Which of 14 crystals of space group P-6m2 has a minimum direct gap of 4.3 eV, within 0.2 eV? To answer this, PBE0@PBE calculations in GPAW were run for one candidate at a time. Before these calculations, the structures were relaxed with PBE.

The table below gives the known mean atomic mass of every candidate.

```
candidate	mean atomic mass (u)
YHSe	56
Y2GaInO6	46
Ca2SeS	48
CsRbMg2Cl6	48
La2ZnP2Te	89
Cs2Zn2Br3Cl3	74
GaAlN2	31
La2ZrS2N2	66
AlBN2	16
Y2ZrS2N2	52
HfAlN2F	50
Lu2ZrS2N2	76
KSrCO3F	29
AlGaIn2O6	42
```

The choice of candidates followed a trend seen in earlier results for crystals of space group P-6m2: where the mean atomic mass was higher, the minimum direct gap was mostly smaller.

The search began with AlBN2, which gave 5.1 eV.

Too high. A higher mean atomic mass was sought, and KSrCO3F, at 29 u, gave 6.6 eV.

KSrCO3F did not follow the rule of thumb: its result moved away from the target. Factors besides the mean atomic mass played a part, and further candidates were calculated. Since the value exceeded the target, YHSe was chosen for its higher mean atomic mass of 56 u. Its result was 3.5 eV.

Too low. A lower mean atomic mass was sought, and Y2GaInO6, at 46 u, gave 4.7 eV.

Above target, so the search moved to a higher mean atomic mass: HfAlN2F (50 u) gave 3.9 eV.

The result lay below the target. The next candidate, Ca2SeS, had a lower mean atomic mass (48 u) and gave 4.4 eV.

The match was found here, after six runs.